The task: find, among 8 crystals that contain copper, a crystal whose density equals 5.597 g/cm³ to within 0.050 g/cm³. CHGNet 0.3.0+D3(BJ) calculations in the chgnet package handle one candidate at a time. For each candidate, the mean atomic mass is already known:

| candidate | structure | mean atomic mass (u) |
|---|---|---|
| CuCl | wurtzite | 49 |
| CdCu2SnS4 | I-42m | 61 |
| AlCuS2 | I-42d | 39 |
| CuInS2 | I-42d | 61 |
| AlCuS2 | P1 | 39 |
| ZnCu2GeSe4 | I-42m | 73 |
| GaCuS2 | I-42d | 49 |
| AlCuS2 | Pmn2_1 | 39 |

Among crystals that contain copper, a higher mean atomic mass mostly goes with a higher density, according to earlier results. This guides our choice of candidates. The first candidate is AlCuS2 (P1), and its density comes out as 3.575 g/cm³. That is too low, so we take a crystal with a higher mean atomic mass: CdCu2SnS4, with 61 u. It gives 4.874 g/cm³. A straight line through the last two results places the target at a mean atomic mass of about 73 u. Among the remaining candidates, ZnCu2GeSe4 comes nearest, with 73 u, and gives 5.627 g/cm³. With this the target 5.597 g/cm³ is reached, and this crystal is our answer. The search uses three runs.